I search for the pressure at which the minimum direct gap of KTi2BiO6 (P4/mmm) comes to 2.342 eV, accepting a deviation of 0.008 eV. Each run is a PBEsol calculation in GPAW. The settings available to me are 0, 2.5, 5 and 10 GPa, and nothing in between.

Starting at 10 GPa, I get 2.411 eV. Starting from the extreme setting gave a value that is too high, so I move inward to 5 GPa. The result is 2.336 eV. This is within the tolerance, so the search ends here after two runs. For exactly 2.342 eV, interpolation between my runs gives about 5.40 GPa.